Which of 9 crystals that contain tellurium has an effective hole mass of 0.99 mₑ, within 0.03 mₑ? We calculate the effective hole mass for one candidate at a time, with LDA in CP2K 2026.2. All structures are first relaxed with r2SCAN+D3(BJ). Only then do we compute the values.

Here is the band gap of each candidate, as known from earlier calculations.

```
candidate     structure  band gap (eV)
Mo2TeS3              Cm          0.753
Mo4TeSe4S3           Cm          0.579
Al2Ga6TeSe7        P3m1          0.475
Ga3In3Te4Se2         Cm          0.455
Bi2Te3             R-3m          0.346
Mo5Te2Se8            Cm          0.808
BiSbTe2Se            Cm          0.400
In2TeSe            C2/m          0.458
MoTeS               R3m          0.418
```

Among crystals that contain tellurium, a larger band gap mostly goes with a larger effective hole mass, as earlier results show. This guides our next pick. First we calculate Ga3In3Te4Se2. We get 0.32 mₑ. The value falls short. We choose Mo2TeS3, whose band gap of 0.753 eV is larger. The calculation yields 0.95 mₑ. We draw a straight line through the last two points. It predicts the target near a band gap of 0.772 eV. The closest remaining candidate is Mo5Te2Se8 (0.808 eV). Its result is 0.99 mₑ. This crystal meets the target. No further calculation is needed.